I looked for one of 11 crystals with the Heusler structure that contain nickel with a maximum zone-centre phonon frequency without LO shift of 198 cm⁻¹ within 3 cm⁻¹, calculating the candidates one by one with PBEsol in VASP 6.6.1.

The table below lists each candidate together with its mean atomic mass, known beforehand.

| candidate | mean atomic mass (u) |
|---|---|
| MnNi2Ge | 61.2 |
| HfGaNi2 | 91.4 |
| MnNi2P | 50.8 |
| TiNi2Ag | 68.3 |
| ScInNi2 | 69.3 |
| ZnNi2Pb | 97.5 |
| TiNi2Cu | 57.2 |
| ZrInNi2 | 80.9 |
| Ni2HgGe | 97.7 |
| Ni2RuPb | 106.4 |
| TiNi2Au | 90.6 |

I chose candidates with one trend in mind: in earlier results for crystals with the Heusler structure that contain nickel, those with a higher mean atomic mass tend to have a lower maximum zone-centre phonon frequency without LO shift. For Ni2RuPb, the first candidate, the maximum zone-centre phonon frequency without LO shift came out as 178 cm⁻¹. Since the result is below the target, I picked ZnNi2Pb, whose mean atomic mass is lower, at 97.5 u. It came out at 175 cm⁻¹. The value for ZnNi2Pb moved away from the target rather than towards it, a sign that the mean atomic mass alone doesn't decide things. Since the result is below the target, I picked TiNi2Au, whose mean atomic mass is lower, at 90.6 u. It came out at 230 cm⁻¹. Since the result is above the target, I picked HfGaNi2, whose mean atomic mass is higher, at 91.4 u. It came out at 197 cm⁻¹. This crystal fits the target, so no further candidates needed checking.